**Finding the biaxial strain in the (0001) plane that gives Pb3TeSe2 (P-3m1) the wanted maximum zone-centre phonon frequency without LO shift**

Using VASP with PBEsol, I searched for the biaxial strain in the (0001) plane at which the maximum zone-centre phonon frequency without LO shift of Pb3TeSe2 (P-3m1) comes to 138.73 cm⁻¹, within 0.40 cm⁻¹. For this check, the available settings are -1.5, -0.75, 0, +0.75 and +1.5 %, so the answer has to come from one of those.

The first calculation, at 0 %, gives 141.97 cm⁻¹. Above target. To see which way to go, the next run is at -1.5 %, with 146.02 cm⁻¹.

Drawing a straight line through the last two results puts the target near +1.20 %. I ran the nearest setting, +1.5 %, and got 137.89 cm⁻¹. Target is somewhere between 0 % and +1.5 %. Next run at +0.75 %: 139.93 cm⁻¹. Neither +0.75 % nor +1.5 % gets within the tolerance, although the target of 138.73 cm⁻¹ lies between their results and the two settings are neighbours. Closest result: 137.89 cm⁻¹, from +1.5 %. By linear interpolation the target corresponds to about +1.19 %.

Below is the full list of runs, in the order I made them.

```
strain (%)	max. phonon at Γ, no LO shift (cm⁻¹)
0	141.97
-1.5	146.02
1.5	137.89
0.75	139.93
```